Volume per atom of ZnSnO3 (C2/m) as a function of strain along [010] under uniaxial stress

For ZnSnO3 (C2/m), the strain along [010] under uniaxial stress is varied until the calculated volume per atom equals 12.373 Å³ within 0.008 Å³. All runs use PBEsol in the unnamed code. Only the following settings can be evaluated: 0, +1.2, +2.4 and +3.6 %.

An initial run is made at 0 % and gives 12.217 Å³. With the result too low, the next setting is chosen on the side indicated by physics: stretching a crystal usually gives it more volume. The run at +1.2 % returns 12.269 Å³. Drawing a straight line through the two most recent results gives an estimate of about +3.6 %. At +3.6 %, the nearest setting available, the value is 12.373 Å³. The result is close enough to the target, and the search stops after three runs.

For reference, the complete set of runs is tabulated below in the sequence in which they were carried out.

```
strain (%)  volume per atom (Å³)
0                         12.217
1.2                       12.269
3.6                       12.373
```